We sought the strain along [001] under uniaxial stress at which the band gap of AlGaIn4N6 (Cm) reaches 0.291 eV, within 0.007 eV. The band gap was calculated with PBEsol in VASP. Only -2, -1, 0, +1 and +2 % are available as settings for the runs.

A first calculation at 0 % yields 0.366 eV. The value exceeds the target. A second run at -2 % gives 0.432 eV. A straight line through the last two runs reaches the target at about +2.3 %. The nearest available setting is +2 %, which gives 0.289 eV. This is within the tolerance, and the search ends.